# Biaxial strain in the (0001) plane needed for a target volume per atom in W2SeS3 (P3m1)

At which biaxial strain in the (0001) plane does W2SeS3 (P3m1) have a volume per atom of 16.86 Å³, within 0.03 Å³? To be answered by PET-OMAD-S+D3(BJ) calculations in UPET. Runs are available only at -1, -0.5, 0, +0.5 and +1 %.

Initial setting 0 %, result 17.07 Å³. The result is too high, and stretching a crystal usually gives it more volume. That points to −1 %, which was run next and gives 16.80 Å³. Since the target falls between −1 % and 0 %, the next run is at −0.5 %. It gives 16.94 Å³. The two neighbouring settings −1 % and −0.5 % bracket the target of 16.86 Å³, yet both results are outside the tolerance, so the search stops here. Nearest result: 16.80 Å³, for −1 %. Linear estimate of where the target would be reached: −0.79 %.